**Search over biaxial strain in the (0001) plane for a target in-plane stress of As (R-3m)**

The aim is an in-plane stress of 3.41 GPa for As (R-3m), within 0.30 GPa, and the biaxial strain in the (0001) plane needed for it is determined by calculation (r2SCAN+D3(BJ), GPAW). Runs are possible at -2.4, -1.2, +1.2 and +2.4 % and at no other settings.

A first run was made at +1.2 %, giving 1.76 GPa. The value obtained so far is too low. Since more stretching needs more tensile stress, the next run is made with +2.4 %, which gives 3.46 GPa. The result lies within the tolerance of the target, and no further runs are made. In total, two runs were required. From interpolation between the runs, exactly 3.41 GPa is estimated to occur at about +2.36 %.